The search covers 9 crystals that contain aluminium, with a shear modulus of 32.8 GPa, within 3.0 GPa, as the aim. One candidate at a time is calculated with PBE in VASP.

For each candidate the volume per atom is known from earlier calculations and appears in the following table.

| candidate | structure | volume per atom (Å³) |
|---|---|---|
| Li3AlGa2O6 | P31m | 10.89 |
| MnAl | P4/mmm | 13.22 |
| Al3BiSb2 | I-4m2 | 31.21 |
| La3AlGe | Pm-3m | 37.49 |
| VAlFe2 | Heusler | 11.58 |
| Al2SbAs | Cm | 26.72 |
| Al3GaSb2P2 | P-4m2 | 25.09 |
| AlGaPN | P222_1 | 15.53 |
| Al2In3SbAs4 | R3m | 28.37 |

Earlier results for crystals that contain aluminium show that those with a larger volume per atom mostly have a lower shear modulus. The choice of candidate follows this rule.

1. The search starts with Al3GaSb2P2, which gives 36.1 GPa.
2. Too high. Moving to a larger volume per atom, the next candidate is Al2In3SbAs4 (28.37 Å³), which gives 17.8 GPa.
3. A linear estimate from the last two results places the target near a volume per atom of 25.68 Å³. The closest remaining candidate is Al2SbAs (26.72 Å³), which gives 33.5 GPa.

The result meets the target of 32.8 GPa within the tolerance, so this is the crystal sought.